The goal is a volume per atom of 12.7 Å³ for AlN (rock salt), within 0.2 Å³, by adjusting the share of Al replaced by In. The runs below were done with PBEsol in VASP 6.6.1. The set of settings is fixed at 0, 25, 50, 75 and 100 %, and runs outside that set are not possible.

The first run, at 25 %, gives 9.6 Å³. That is too low, and from one run alone it is not clear which way to go, so a second run is made at 0 %. It gives 8.3 Å³.

A straight line through the last two runs reaches the target at about 85 %. The nearest available setting is 75 %, which gives 11.7 Å³. Drawing a straight line through the last two points puts the target near 97 %. I used 100 %, the closest available setting, and got 12.6 Å³. That is within tolerance of the target, so the search stops here.